The task: find the biaxial strain in the (0001) plane at which CaZnCdS3 (P3m1) has a volume per atom of 24.85 Å³, give or take 0.06 Å³. Each trial is a vdW-DF-C09 calculation run in SIESTA. Keep in mind that results can be obtained for -2, -1, 0, +1 and +2 % only, so those are the settings we can check.

The first run, at -2 %, gives 24.27 Å³. So far the result is too low. Here it helps that stretching a crystal usually gives it more volume. Following that, we move to -1 %, which gives 24.55 Å³. A straight line through the last two runs reaches the target at about +0.1 %. The nearest available setting is 0 %, and it gives 24.83 Å³. This is within the tolerance, so the search ends here.